Finding a crystal with a chosen longitudinal speed of sound among crystals of space group R3m

The target is a longitudinal speed of sound of 6.08 km/s, within 0.10 km/s, among 9 crystals of space group R3m. Calculations with PET-MAD-S 1.6 in UPET were done for one candidate at a time. For each of the candidates, the mean nearest-neighbour distance is known from previous calculations. These values are given below.

| candidate | mean nearest-neighbour distance (Å) |
|---|---|
| CdPbP2 | 2.5701 |
| Al7As5P2 | 2.4207 |
| Al3In2AsP4 | 2.4087 |
| CsKICl | 3.3793 |
| Sc2CS | 2.2142 |
| In2AuSn2Sb | 2.9118 |
| ZnHg3Te3Se | 2.6987 |
| In2CS | 2.2767 |
| Ga3In2SbAs4 | 2.5263 |

The choice of candidates was guided by earlier results for crystals of space group R3m, in which a larger mean nearest-neighbour distance is mostly accompanied by a lower longitudinal speed of sound. For the first candidate, CsKICl, the longitudinal speed of sound is 2.64 km/s. The result falls short of the target, so Ga3In2SbAs4 was chosen for its smaller mean nearest-neighbour distance (2.5263 Å). It gives 4.19 km/s. The value is below the target, so the next candidate has a smaller mean nearest-neighbour distance. This is Sc2CS (2.2142 Å), which gives 6.14 km/s. As this falls within the tolerance, this crystal is the one sought, and no further crystals were examined.